The biaxial strain in the (100) plane at which Li2FeO3 (Cmc2_1) reaches a target volume per atom

The aim is to find the biaxial strain in the (100) plane at which the volume per atom of Li2FeO3 (Cmc2_1) reaches 11.413 Å³, to within 0.020 Å³. The volume per atom is calculated with PET-OMat-S in UPET 0.3.1. Calculations are available only at the following settings: -1, 0, +1 and +2 %.

At 0 %, the first run yields 11.139 Å³. As the result to date is too low, and because stretching a crystal usually gives it more volume, the search moves to +1 %. This gives 11.282 Å³. On a straight line through the two latest runs, the target falls at about +1.9 %. At +2 %, the nearest setting, the value is 11.424 Å³. That is close enough to 11.413 Å³, and no further runs are made. In total three runs were needed.